For ZrSiS (P4/nmm), which share of Zr replaced by Hf gives a lattice parameter a of 3.499 Å? Within 0.001 Å is close enough. Calculations with PBEsol in VASP will tell. The available settings are 0, 25, 50, 75 and 100 %. No others can be run.

The first run is at 100 %. It gives 3.487 Å. Starting at an extreme setting gave a value that was too low. Only one direction is now open. The next run uses 75 % and returns 3.493 Å.

From the last two runs, a linear estimate gives roughly 50 %. The closest setting we can use is 50 %. There the value is 3.499 Å. That lies within the tolerance. The search is complete after three runs.

All of these runs are collected in the following table. They appear in the order they were carried out.

| share replaced (%) | a (Å) |
|---|---|
| 100 | 3.487 |
| 75 | 3.493 |
| 50 | 3.499 |